### Finding the pressure that gives Mn3Co2Ni7 (Pmmm) a chosen volume per atom

At which pressure does the volume per atom of Mn3Co2Ni7 (Pmmm) come to 10.57 Å³, within 0.04 Å³? This is answered with PBEsol in VASP 6.6.1. Runs are available only at 0, 4, 8 and 12 GPa.

Starting at 0 GPa, the value is 10.64 Å³.

The next run uses 4 GPa and gives 10.44 Å³. This choice follows from the last result, which was too high, and from the fact that pressure lowers the volume per atom.

The settings 0 GPa and 4 GPa are neighbours. The target of 10.57 Å³ lies between their results. Neither result is within the tolerance. The closest is 0 GPa, with 10.64 Å³. A straight line between the two results reaches the target at about 1.4 GPa.